Which share of Cl replaced by Br gives Ca2AsCl (P3m1) a volume per atom of 30.699 Å³, within 0.090 Å³? Runs with PBE in SIESTA settle it. The available settings are 0, 33.3, 66.7 and 100 %, and no others can be run.

Starting at 66.7 % gives 31.233 Å³. The value is above the target. With one run the direction is unknown, so a second run follows at 100 %. It gives 31.813 Å³.

A straight line through the two latest runs points to about 36 %. The run at 33.3 %, closest to it, gives 30.637 Å³. That result is close enough to 30.699 Å³. The search stops after three runs.